Here it is shown how the pressure can be found at which the lattice parameter a of Pt (fcc) equals 3.906 Å to within 0.001 Å. Each run is a calculation with PBEsol in the unnamed plane-wave code. Calculations can be run only at the following settings: 0, 1.5, 3 and 6 GPa.

A value of 3.918 Å is found in the first run, which is made at 0 GPa. The result obtained so far is too high. This can be corrected by using the fact that pressure usually shortens the lattice parameters. On that basis 1.5 GPa is chosen, giving 3.912 Å. A straight line through the last two runs reaches the target at about 3.0 GPa. The nearest setting available is 3 GPa, where 3.905 Å is obtained. The target is therefore met within the tolerance, and the search ends here after three runs.

In the following table, the runs are shown in the sequence in which they were made.

```
pressure (GPa),a (Å)
0,3.918
1.5,3.912
3,3.905
```